Among 11 silver-doped crystals, the search looks for a change in volume per atom of −0.79 %, within 0.10 %. Each candidate is calculated in turn with MACE-MPA-0 in MACE.

The distance to the site's neighbours of each candidate, known from earlier calculations:

| candidate | crystal structure | defect | mean distance to neighbours (Å) |
|---|---|---|---|
| Mg4ZnO5 | C2/m | Ag-doped, cell of 30 atoms | 2.317 |
| Ti | P6/mmm | Ag-doped, cell of 36 atoms | 2.981 |
| Ba2ZrNbO6 | P4/mmm | Ag-doped, cell of 40 atoms | 3.036 |
| Al2Cu | antifluorite | Ag-doped, cell of 24 atoms | 2.626 |
| Zn2GaCuS4 | I-42m | Ag-doped, cell of 32 atoms | 2.492 |
| CoNiSi4 | P4/mmm | Ag-doped, cell of 24 atoms | 2.543 |
| Al2Pt | antifluorite | Ag-doped, cell of 24 atoms | 2.670 |
| Mg3ZnO4 | Pm-3m | Ag-doped, cell of 32 atoms | 2.286 |
| YNi2Si2 | I4/mmm | Ag-doped, cell of 25 atoms | 2.491 |
| Mg2Al5 | I4/mmm | Ag-doped, cell of 35 atoms | 2.953 |
| Zr2Pt2SiGe | R3m | Ag-doped, cell of 24 atoms | 2.688 |

Guide for silver-doped crystals, from earlier results: a larger distance to the site's neighbours mostly comes with a smaller change in volume per atom.

The search starts with Ag-doped Ti, which gives −0.24 %. Too high, so next is Ag-doped Ba2ZrNbO6, with its larger distance to the site's neighbours (3.036 Å). It comes out at −0.85 %. This crystal is the one looked for, found after two runs.